## Finding the pressure that gives TaBe2 (cubic Laves) a chosen maximum zone-centre phonon frequency without LO shift

The task: find the pressure at which the maximum zone-centre phonon frequency without LO shift of TaBe2 (cubic Laves) comes to 670.32 cm⁻¹, within 3.00 cm⁻¹. The runs use r2SCAN in the unnamed code. For this search, the available settings are 0, 3, 6, 9 and 12 GPa. Values in between cannot be calculated.

First try: 0 GPa. This gives 657.33 cm⁻¹. Because the first run sat at the end of the range and came out too low, only one side can be searched. 3 GPa is tried next. It yields 671.14 cm⁻¹.

This is close enough to 670.32 cm⁻¹. The answer is 3 GPa, with 671.14 cm⁻¹, after two runs. An interpolation between runs suggests exactly 670.32 cm⁻¹ at roughly 2.82 GPa.